### Finding a crystal with a given transverse speed of sound among crystals of space group P-6m2

Aim: among 8 crystals of space group P-6m2, find one with a transverse speed of sound of 3.1 km/s, within 0.1 km/s. Candidates are calculated one by one with PET-OMat-S in UPET.

Known volume per atom per candidate, taken from previous calculations:

| candidate | volume per atom (Å³) |
|---|---|
| Ge3Pb | 28.5 |
| Fe2CoPd | 12.6 |
| Ag3Rh | 16.7 |
| Ni2AsP | 13.4 |
| Sc2TlBi3 | 31.3 |
| NiRu3 | 13.2 |
| La7Sc | 35.8 |
| Ta2Nb3N5 | 11.0 |

The choice of candidate relies on earlier results for crystals of space group P-6m2, in which a larger volume per atom mostly came with a lower transverse speed of sound.

Starting with NiRu3, the transverse speed of sound comes out as 3.5 km/s.

Since the value is above the target, Ag3Rh follows, with its larger volume per atom of 16.7 Å³. It gives 1.9 km/s.

A linear estimate through the last two points gives a volume per atom of about 14.1 Å³. Candidate Ni2AsP (13.4 Å³) is nearest and gives 2.6 km/s.

No crystal found. The results and the search rule place the volume per atom of the wanted crystal between 13.2 Å³ and 13.4 Å³. None of the remaining untried candidates lies in that interval. Nearest value: 3.5 km/s, for NiRu3.